Which of 8 crystals of space group P-6m2 has a density of states near the Fermi level of 0.12 states/eV per atom, within 0.02 states/eV per atom? The density of states near the Fermi level is calculated for one candidate at a time, with WC in GPAW 26.7.0. All structures were first relaxed with r2SCAN. The values were then calculated on these structures. The mean atomic mass is already available for each candidate. It is shown in the table.

```
candidate  mean atomic mass (u)
NbRh6Mo                     101
BeSiN2                       16
TiTaAlC                      67
HfTaCu2                     122
ZrTaCu2                     100
TiTaCu2                      89
NbNi6Mo                      68
Sc2GaP3                      42
```

Earlier results for crystals of space group P-6m2 show that those with a higher mean atomic mass mostly have a higher density of states near the Fermi level. This trend guided the choice of candidates. The first candidate is NbRh6Mo. Its density of states near the Fermi level is 0.72 states/eV per atom. The result is too high. The next crystal, Sc2GaP3, has a lower mean atomic mass of 42 u. It yields 0.24 states/eV per atom. The last two results define a straight line. It reaches the target near a mean atomic mass of 27 u. BeSiN2, with 16 u, is closest. It yields 0.11 states/eV per atom. This crystal is the one sought. The search needed three runs in total.